We look for the crystal among 8 films with (010) faces that contain oxygen whose electron affinity is 3.318 eV, within 0.080 eV, and calculate the electron affinity of one candidate at a time with vdW-DF-C09 in SIESTA 5.4.2. The crystal structures rest on a relaxation with PBEsol, carried out before the present calculations.

The table below collects the band gap of every candidate, taken from earlier calculations.

```
candidate        crystal structure    film  band gap (eV)
AlInCu2O4(010)                C2/m   6.1 Å          0.534
Ta2O5(010)                    Pmmn  13.0 Å          0.817
V2CdO6(010)                   C2/m   3.5 Å          2.482
Li4TaAlO6(010)                Amm2  15.5 Å          3.139
Bi4PClO4(010)                 C2/m   7.7 Å          1.001
LiHC2O2(010)                   P-1  14.1 Å          2.947
Li3Al2GaO6(010)               C2/m  12.8 Å          3.481
TaNbO5(010)                     Cm   7.7 Å          2.294
```

The choice follows a trend from earlier results for films with (010) faces that contain oxygen: those with a larger band gap mostly have a smaller electron affinity.

1. The first candidate is Li4TaAlO6(010), and its electron affinity is 2.030 eV.
2. The result falls short of the target. We turn to a crystal with a smaller band gap, TaNbO5(010) with 2.294 eV, and obtain 4.031 eV.
3. The last two results, joined by a straight line, reach the target at a band gap of about 2.595 eV. Next comes V2CdO6(010), the closest left at 2.482 eV, which gives 5.154 eV.
4. For V2CdO6(010), the value moves the wrong way despite its band gap, which shows the limits of the rule of thumb. The search continues. Since the value is too high, the search moves to LiHC2O2(010), whose band gap is larger at 2.947 eV. Its result is 3.268 eV.

This matches the target of 3.318 eV, and the search stops after four runs.